We calculate the band gap of 14 crystals that contain magnesium one after another, with r2SCAN in GPAW 26.7.0, until one lands within 0.20 eV of 7.45 eV. The crystal structures come from an earlier relaxation with LDA.

The table gives the known mean atomic mass of each candidate.

| candidate | structure | mean atomic mass (u) |
|---|---|---|
| MgGeO3 | R-3 | 28.99 |
| MgAg2 | cubic Laves | 80.02 |
| MgTiO3 | R-3 | 24.03 |
| Mg4Te3Se | P3m1 | 69.87 |
| MgSiO3 | R-3 | 20.08 |
| MgCu2 | cubic Laves | 50.47 |
| NaMgP | P6_3mc | 26.09 |
| MgCuAg | Imma | 65.24 |
| MgZrO3 | Amm2 | 32.71 |
| SrMgO2 | R-3m | 35.98 |
| MgSnO3 | R-3 | 38.20 |
| MgTe | P6_3/mmc | 75.95 |
| MgBe2As2 | P-3m1 | 38.43 |
| Mg2TiGeO6 | R3 | 26.51 |

For crystals that contain magnesium, earlier results link a higher mean atomic mass to a smaller band gap in most cases. The search uses this to pick candidates.

For MgTiO3, the first candidate, the calculation gives 4.16 eV.

That is too low, so the next candidate has a lower mean atomic mass: MgSiO3, at 20.08 u. It gives 7.36 eV.

That is within the tolerance, so this crystal is the one sought. The search stops here.